**A screen of crystals of space group R-3m for a chosen density**

The task: find, among 14 crystals of space group R-3m, one with a density of 5.310 g/cm³, to within 0.200 g/cm³. Each candidate is calculated separately with PBE in VASP 6.6.1. For every candidate, we already know the mean atomic mass:

```
candidate  mean atomic mass (u)
NaI                       74.95
ScAl3                     31.48
ZrNbGe2                   82.35
Ge2Te3O                   90.68
LaAgS2                    77.72
Ta2SiO3                   73.00
Tl2Ru                    169.94
Na2BrF                    36.22
LuAg3O3                   78.08
ZnGeO2                    42.50
RbNa3Te2                  68.27
MgSn2O3                   51.62
MgCd3Te2                 102.79
Al3C2                     20.99
```

In crystals of space group R-3m, mean atomic mass and density mostly rise together: a higher mean atomic mass goes with a higher density. Earlier results show this, and we use it here. The first candidate is ScAl3. Its density comes out at 2.899 g/cm³. This is too low. So the next crystal should have a higher mean atomic mass. We take Ta2SiO3, with mean atomic mass 73.00 u. It gives 7.638 g/cm³. From a straight line through the two most recent points, a mean atomic mass of about 52.60 u is expected to meet the target. Among those left, MgSn2O3 (51.62 u) is nearest, and its result is 5.673 g/cm³. A straight line through the last two results reaches the target at a mean atomic mass near 47.67 u. The closest candidate still left is ZnGeO2 (42.50 u), which gives 5.363 g/cm³. So this is the crystal we were looking for.